### Which of the crystals that contain indium reaches the wanted band gap

Among 15 crystals that contain indium, the aim is to find a crystal with a band gap of 0.56 eV, within 0.07 eV. Each candidate is calculated in turn, using PBE+D2 in Quantum ESPRESSO. Before these calculations, the crystal structures had been relaxed with a different method, PBE.

The table below gives the mean atomic mass of each candidate, which is available before the search begins.

| candidate | structure | mean atomic mass (u) |
|---|---|---|
| Al3Ga3In2As6N2 | C2 | 62 |
| In2AsP | R3m | 84 |
| Sc2In | P6_3/mmc | 68 |
| MnAlInNi | P4mm | 64 |
| GaInO3 | R-3 | 47 |
| Y2GaInN4 | P-42m | 52 |
| AlGaInAsP2 | Pmm2 | 58 |
| GaIn2AsP2 | Imm2 | 73 |
| AlGaIn2Sb4 | R3m | 102 |
| In2SbP | Pmn2_1 | 96 |
| In4SbP3 | Amm2 | 84 |
| AlGa3In4N8 | P-4 | 50 |
| YAl2Ga4InN8 | Cm | 41 |
| AlInAsP | P3m1 | 62 |
| AlGaIn2O6 | R3 | 42 |

For crystals that contain indium, a higher mean atomic mass has mostly been found together with a smaller band gap in earlier results. The search uses this to decide which candidate to calculate next.

The search starts with GaInO3, and the calculation gives 1.47 eV. Since the result lies above the target, a crystal with a higher mean atomic mass is taken next: GaIn2AsP2, at 73 u, which gives 0.32 eV. A straight line through the last two results puts the target at a mean atomic mass of about 68 u. Of the remaining candidates, Sc2In comes closest with 68 u, and it gives 0.00 eV. For Sc2In the value moved away from the target, which the rule of thumb did not predict. The mean atomic mass therefore does not decide the outcome alone, and the search continues. Since the result lies below the target, a crystal with a lower mean atomic mass is taken next: Y2GaInN4, at 52 u, which gives 0.47 eV. A linear estimate based on the last two results points to a mean atomic mass of about 49 u, so AlGa3In4N8, whose mean atomic mass of 50 u is nearest among those left, is calculated next. It gives 0.52 eV. The result matches the target of 0.56 eV within the tolerance, so the search stops with this crystal.